The target is a band gap of 3.55 eV for GaN (wurtzite), within 0.02 eV. The corresponding biaxial strain in the (11-20) plane is located by a sequence of PBE0@PBE calculations in GPAW 26.7.0. The calculations were performed on structures relaxed beforehand with PBEsol. Runs can be performed at 0, +0.8, +1.6 and +2.4 % and at no other settings.

The initial run is made at +0.8 % and yields 3.70 eV.

The value exceeds the target. Since one run does not indicate the direction of change, a second calculation is made at +2.4 %. It gives 3.38 eV.

From a linear estimate based on the last two runs, the target lies at about +1.55 %. The next run is therefore made at +1.6 %, the nearest available setting, and gives 3.54 eV.

The target, 3.55 eV, is thus reached within the tolerance after three runs.